# Finding a crystal with a specified effective hole mass among crystals that contain selenium

The goal is a crystal with an effective hole mass of 0.237 mₑ, within 0.040 mₑ. The candidates are 12 crystals that contain selenium. We compute them one after another with vdW-DF-cx in SIESTA.

The following table lists the band gap of every candidate from earlier calculations.

```
candidate            band gap (eV)
LiNbSe2O7 (Cmcm)               2.3
MoTeSe (P6_3mc)                0.6
GaIn3Se3S (P3m1)               0.3
In4TeSeS2 (Cm)                 0.5
Mg2Zn3Te4Se (R3m)              0.8
Zn6Te5Se (P3m1)                1.0
CsYHgSe3 (Cmcm)                1.5
MgSe (rock salt)               2.1
Zn3Cd3Te2Se2S2 (Pc)            0.8
Na10In2Se7S (Pm)               1.5
MgZn3Se4 (P3m1)                1.5
MgZn4Se2S3 (R3m)               1.8
```

Among crystals that contain selenium, those with a larger band gap mostly have a larger effective hole mass, according to earlier results. The search uses this trend. MgZn4Se2S3 is calculated first. The result is 0.368 mₑ. The result is too high. We therefore pick a crystal with a smaller band gap: CsYHgSe3, at 1.5 eV. It gives 0.427 mₑ. Contrary to the trend, CsYHgSe3 takes us further from the target. This shows that the band gap does not decide everything. We continue. Since the value is above the target, we try Zn6Te5Se, with a smaller band gap of 1.0 eV. This gives 0.248 mₑ. It matches 0.237 mₑ within the tolerance. The search ends after three runs.